Finding the biaxial strain in the (001) plane that sets the lattice thermal conductivity at 300 K of SiO2 (rutile)

Worked exercise: using PET-MAD-S 1.6 in UPET 0.3.1, determine the biaxial strain in the (001) plane for which the lattice thermal conductivity at 300 K of SiO2 (rutile) equals 60.1 W/(m K) to within 2.0 W/(m K). The calculations can be carried out only at the following settings: -0.8, 0, +0.8 and +1.6 %.

We begin at 0 % and obtain 74.9 W/(m K). Too high so far. To learn which way the value moves, we add a run at +1.6 %, which yields 56.8 W/(m K). Since the target falls between the values found at 0 % and +1.6 %, we try +0.8 %, which sits between them, and obtain 65.4 W/(m K). No available setting meets the tolerance. The target, 60.1 W/(m K), falls between the results at the neighbouring settings +0.8 % and +1.6 %, and the nearer of them is +1.6 %, giving 56.8 W/(m K). Interpolating linearly between the two, we would reach the target at roughly +1.29 %.